Target: a volume per atom of 28.52 Å³ for InAs (zinc blende), to within 0.02 Å³, by varying the strain along [111] under uniaxial stress. Calculations were done with PBEsol in Quantum ESPRESSO. The settings open to us are limited to -1, 0, +1 and +2 %.

At 0 % the result is 28.21 Å³. The current value is too low. As stretching a crystal usually gives it more volume, +1 % is the sensible next step, and it gives 28.35 Å³.

From the last two runs, a linear estimate gives roughly +2.2 %. The run at +2 %, the closest available, yields 28.51 Å³. That meets the tolerance, and the search finishes after three runs.